For MgZnO2 (P3m1), the density is to reach 4.315 g/cm³, within 0.006 g/cm³. The biaxial strain in the (11-20) plane needed for this is found with PET-MAD-S 1.6 calculations in UPET 0.3.1. The available runs are limited to -1.5, -0.75, 0, +0.75 and +1.5 %.

The first setting is 0 %. It gives 4.285 g/cm³.

The result so far is too low. Since stretching a crystal usually lowers its density, the next setting is -1.5 %. It gives 4.344 g/cm³.

A linear estimate from the last two runs puts the target near -0.76 %. The closest available setting is -0.75 %, which gives 4.315 g/cm³.

This meets the target of 4.315 g/cm³ within the tolerance. The search is complete.